Target for this search: a density of 5.77 g/cm³ for ZnO (zinc blende), within 0.01 g/cm³, set by choosing the strain along [111] under uniaxial stress. The runs are done with PBEsol in GPAW 26.7.0. We can run the calculations at -4.5, -3, -1.5 and 0 %, and at no other settings.

The first run, at 0 %, gives 5.73 g/cm³.

The value so far is too low. Because stretching a crystal usually lowers its density, the next run uses -1.5 %, which gives 5.77 g/cm³. With this result inside the tolerance, no further runs are needed.